The question is which of 10 crystals that contain sulfur has a Young's modulus of 21.2 GPa, within 3.0 GPa. The Young's modulus is calculated with CHGNet 0.3.0 in the chgnet package, one candidate at a time.

For each candidate, the mean nearest-neighbour distance had already been calculated. These values are as follows.

| candidate | mean nearest-neighbour distance (Å) |
|---|---|
| MoTeS (F-43m) | 2.530 |
| SnSO (P2_13) | 2.326 |
| V3GeS4O (P-6m2) | 2.228 |
| MgS (wurtzite) | 2.467 |
| Mn2SeSO8 (Amm2) | 1.669 |
| Mg2CrSO8 (Amm2) | 1.654 |
| ZnCu2GeS4 (I-42m) | 2.301 |
| BaSnSO2 (P4/mmm) | 2.394 |
| Rb2S (antifluorite) | 3.385 |
| Cd2SeS (P-4m2) | 2.603 |

In earlier results for crystals that contain sulfur, the Young's modulus mostly falls as the mean nearest-neighbour distance rises, and this relation guided which candidate came next.

The first candidate is MgS, whose Young's modulus comes out as 37.3 GPa. The value being too high, the search turns to Cd2SeS, which has a larger mean nearest-neighbour distance (2.603 Å). Its calculated value is 22.0 GPa. Its result meets the target of 21.2 GPa within the tolerance, which identifies it as the crystal sought.